Among 14 crystals of four elements, a crystal with a density of 5.7 g/cm³, within 0.2 g/cm³, was sought. Candidates were calculated one after another with MACE-MPA-0 in MACE.

For all candidates, the mean atomic mass had already been established. It is listed below.

<table>
<tr><th>candidate</th><th>structure</th><th>mean atomic mass (u)</th></tr>
<tr><td>CaHfCu7Hg3</td><td>Pm</td><td>105</td></tr>
<tr><td>YScAl2O6</td><td>P3m1</td><td>28</td></tr>
<tr><td>MgSi2SnO6</td><td>C2/c</td><td>30</td></tr>
<tr><td>ZrGeSn2O8</td><td>I-4</td><td>44</td></tr>
<tr><td>Hf2ZnCdO6</td><td>R3</td><td>63</td></tr>
<tr><td>Ba2YCu3O8</td><td>P4/mmm</td><td>49</td></tr>
<tr><td>VTl3SeS3</td><td>R3m</td><td>105</td></tr>
<tr><td>TiCu2SnO6</td><td>R3</td><td>39</td></tr>
<tr><td>CuAuHgI4</td><td>P222</td><td>138</td></tr>
<tr><td>GaInAg2O4</td><td>P2/m</td><td>58</td></tr>
<tr><td>FeCu2SnSe4</td><td>I-42m</td><td>77</td></tr>
<tr><td>KLaRu2S6</td><td>P4/mmm</td><td>57</td></tr>
<tr><td>Sc2AlInO6</td><td>R3</td><td>33</td></tr>
<tr><td>YScNb2O8</td><td>I-4</td><td>37</td></tr>
</table>

In selecting candidates, I relied on the trend found earlier for crystals of four elements: those with a higher mean atomic mass mostly showed a higher density.

For the first candidate, CaHfCu7Hg3, the calculation gave a density of 10.2 g/cm³.

The value exceeded the target, and YScAl2O6, whose mean atomic mass of 28 u was lower, was calculated next. It gave 4.3 g/cm³.

The last two results, joined by a straight line, pointed to a mean atomic mass of about 46 u. The nearest remaining candidate, ZrGeSn2O8 with 44 u, gave 6.5 g/cm³.

To bring the value down, the search moved to a lower mean atomic mass: MgSi2SnO6, with 30 u, gave 4.0 g/cm³.

A linear estimate from the last two results put the target near a mean atomic mass of 40 u. The closest remaining candidate was TiCu2SnO6 (39 u), which gave 5.8 g/cm³.

The search therefore ended with this crystal, which came within the tolerance of the target.